**ZnGa2Ni (P-3m1): pressure required for a given lattice parameter c**

At which pressure does the lattice parameter c of ZnGa2Ni (P-3m1) come to 4.7886 Å, within 0.0020 Å? This is determined by calculations with PBEsol in the unnamed plane-wave code. Only 0, 2, 4 and 6 GPa are available as settings for the runs.

Run 1 at 0 GPa: 4.8184 Å. The result so far is too high, and pressure usually shortens the lattice parameters. On that basis the search continues with 2 GPa, which returns 4.8030 Å. A straight line through the two latest points meets the target near 3.9 GPa, so 4 GPa is chosen. Result: 4.7874 Å. This meets the target: at 4 GPa the value is 4.7874 Å, after three runs.